This report follows a search among 14 crystals of space group Cm that contain phosphorus. The target is a density of 4.07 g/cm³ within 0.07 g/cm³, and we calculate each candidate with GFN1-xTB in tblite 0.8.0. Each candidate comes with a known mean atomic mass, listed below.

```
candidate      mean atomic mass (u)
Al2Ga2SbAsP2                   56.5
Al5GaAs4P2                     47.2
Al2Ga6As7P                     64.2
In4AsP3                        78.4
Al2Ga2AsP2N                    43.0
GaInAsP                        72.6
Al2Ga4SbAs2P3                  58.1
Ga6SbAs3P2                     68.9
Al12SbAs2P9                    36.4
Al6GaInAs2P6                   42.6
Ga6As5P                        68.7
Al2Ga3InP6                     47.0
AlGa4SbAs3P                    68.3
Ga5InP6                        54.1
```

For crystals of space group Cm that contain phosphorus, earlier results show that the density mostly rises with the mean atomic mass, with a higher mean atomic mass giving a higher density. This steers the search.

The search begins with GaInAsP. Its density is 4.95 g/cm³. Too high. We therefore turn to Al2Ga2SbAsP2, whose mean atomic mass is lower at 56.5 u, and obtain 4.05 g/cm³. This crystal meets the criterion, and the search closes.